Our aim was to find a candidate among 10 crystals of two elements with a minimum direct gap within 0.20 eV of 2.06 eV. The calculations were done one crystal at a time in CP2K with optB88-vdW. Before these calculations, the crystal structures had been relaxed with PBE. We already have the mean atomic mass for all candidates. It is given in the following table.

| candidate | mean atomic mass (u) |
|---|---|
| SiC (zinc blende) | 20.05 |
| Al2O3 (Pna2_1) | 20.39 |
| Si13Ge (R3m) | 31.27 |
| Ge3N4 (P31c) | 39.13 |
| In2O3 (Ia-3) | 55.53 |
| HfO2 (P2_1/c) | 70.16 |
| B6P (R-3m) | 13.69 |
| SiO2 (P6_222) | 20.03 |
| SiGe4 (C2/m) | 63.72 |
| GeO2 (P4_12_12) | 34.88 |

For crystals of two elements, a higher mean atomic mass usually goes along with a smaller minimum direct gap, based on earlier results. This helped us choose the next candidate.

First we calculated B6P: 2.62 eV. This is higher than we want, so we went to SiO2, whose mean atomic mass of 20.03 u is higher. We get 6.38 eV. With SiO2 the value moved the wrong way, even though the rule of thumb said otherwise. The mean atomic mass alone does not settle it, so we went on. To bring the value down, the next choice has a higher mean atomic mass: SiGe4, with 63.72 u, giving 0.18 eV. A straight line through the last two results puts the target at a mean atomic mass of about 50.47 u. Of the candidates left, In2O3 comes nearest (55.53 u), and it gives 0.91 eV. Drawing a straight line through the two latest results, we expect the target near a mean atomic mass of 42.63 u. The closest remaining candidate is Ge3N4 at 39.13 u, which gives 2.10 eV. This matches 2.06 eV within the tolerance, so the search is over.